### Target minimum direct gap of TiSiC2 (R3m): search over strain along [0001] under uniaxial stress

At which strain along [0001] under uniaxial stress does the minimum direct gap of TiSiC2 (R3m) reach 1.30 eV, within 0.01 eV? This is determined by calculations with optB88-vdW in VASP 6.6.1. Prior to these calculations, all structures were relaxed with PBEsol. No settings other than 0, +1.2, +2.4 and +3.6 % were considered in the calculations.

The first run, at +3.6 %, gives 1.27 eV. A value that was too low was obtained in the first run, which used one of the two extreme settings. The remaining candidates all lay on one side, and +1.2 % was taken next. The result was 1.35 eV.

A linear estimate through the last two results gives about +2.7 %. The closest available setting, +2.4 %, is used next and yields 1.31 eV. The target 1.30 eV is thereby reached within the tolerance, and no further runs were made.